Which of 13 crystals that contain tellurium has a volume per atom of 28.002 Å³, within 0.400 Å³? The volume per atom is calculated with PBEsol in VASP, one candidate at a time. The mean atomic mass of each candidate is already known:

| candidate | mean atomic mass (u) |
|---|---|
| LiScTeSe (R3m) | 64.6 |
| GaSbTe2Se (Imm2) | 105.1 |
| Cd4HgTeSe4 (Cm) | 109.4 |
| Zn2CdHgTe4 (I-4) | 119.3 |
| Zn2CdTe3 (I-4m2) | 104.3 |
| AlInAg2Te4 (I-4) | 108.5 |
| Ga5Te3S2 (I4/mmm) | 79.6 |
| Cd2TeSe (F-43m) | 107.8 |
| Mg5TeSe2S2 (I4mm) | 47.1 |
| K2Sc2TeSO2 (Pmm2) | 45.0 |
| Sb4Te3S3 (C2/m) | 96.6 |
| Cd3TeSe2 (Cmc2_1) | 103.8 |
| InCuTeS (I2_12_12_1) | 84.5 |

Earlier results for crystals that contain tellurium show that a higher mean atomic mass mostly goes with a larger volume per atom. This guides the choice of candidates. First candidate: AlInAg2Te4. Its volume per atom comes out as 31.429 Å³. This is too high, so the next candidate has a lower mean atomic mass: InCuTeS, with 84.5 u. It gives 24.950 Å³. Drawing a straight line through the two most recent results points to a mean atomic mass of roughly 95.8 u. Among the candidates left, Sb4Te3S3 lies closest, at 96.6 u, and its calculation returned 27.771 Å³. This meets the target within the tolerance, so the search ends here with this crystal.